## Which of the crystals that contain silver has the density of states near the Fermi level we want

Let's search 8 crystals that contain silver for one whose density of states near the Fermi level comes to 0.67 states/eV per atom, within 0.02 states/eV per atom, calculating one candidate at a time with optB88-vdW in CP2K. For the structures, we used ones already relaxed with PBEsol, a separate method from the one used here. For every candidate, we already know the mean atomic mass, listed here:

```
candidate	mean atomic mass (u)
TiAg (P4/nmm)	78
AgAu2 (P6_3/mmc)	167
GaAgTeSe (Cm)	96
AgInTe2 (R-3m)	119
AgAu2Sn (Cmcm)	155
Ti4CuAg (P4/mmm)	60
TiAgPd2 (Heusler)	92
CuAg2Sn (Pm)	99
```

We can lean on earlier results here. For crystals that contain silver, a higher mean atomic mass mostly comes with a lower density of states near the Fermi level.

Our first calculation is for CuAg2Sn, which comes to 0.27 states/eV per atom. Below the target. Next is Ti4CuAg, whose mean atomic mass is lower at 60 u, giving 0.66 states/eV per atom. Here we have it: this crystal is the one we wanted.